### The density of states near the Fermi level of crystals that contain nitrogen: picking a crystal that meets a target

We are looking for a density of states near the Fermi level of 0.58 states/eV per atom, within 0.02 states/eV per atom, among 11 crystals that contain nitrogen. The density of states near the Fermi level is calculated for one crystal at a time, with BLYP in VASP 6.6.1. All crystal structures were first relaxed with r2SCAN, and the calculations were then done on those structures.

The candidates and their known mean atomic mass are as follows.

| candidate | mean atomic mass (u) |
|---|---|
| In4SbPN2 (Cm) | 80.00 |
| ZrN (rock salt) | 52.62 |
| Zr2Nb2CN3 (P4mm) | 52.79 |
| VWN2 (Imm2) | 65.70 |
| Nb2V2CN3 (P4mm) | 42.72 |
| Ti2Nb2CN3 (P4mm) | 41.95 |
| MgSc2N (P6_3/mmc) | 32.06 |
| Ti2VN3 (I4/mmm) | 31.45 |
| Hf2Nb2CN3 (P4mm) | 74.60 |
| Ti3N2 (R-3c) | 34.32 |
| Al2In2As3N (Amm2) | 65.30 |

This trend holds for crystals that contain nitrogen in earlier results: a higher mean atomic mass mostly comes with a lower density of states near the Fermi level. It helps us decide which candidate to try.

1. First up is Zr2Nb2CN3, with a result of 0.36 states/eV per atom.
2. Since the result is too low, Ti3N2 comes next. Its mean atomic mass of 34.32 u is lower. The calculation gives 0.45 states/eV per atom.
3. This is too low, so a crystal with a lower mean atomic mass is chosen next: Ti2VN3, with a mean atomic mass of 31.45 u. It gives 0.57 states/eV per atom.

This crystal meets the target, and we have found it after three runs.